At which strain along [11-20] under uniaxial stress does Ga3In2N5 (R3m) reach a volume per atom of 13.113 Å³, within 0.004 Å³? Runs with r2SCAN in VASP answer this. We can compute at -0.5, 0, +0.5 and +1 %, and at no setting in between.

The first calculation, at 0 %, returns 13.081 Å³.

Current result: too low. Because stretching a crystal usually gives it more volume, +1 % is the setting to try next. The run gives 13.138 Å³.

Straight-line estimate: +0.56 %. Next run at +0.5 %, the nearest available, returns 13.110 Å³.

That meets the target of 13.113 Å³ within tolerance. Search closed after three runs.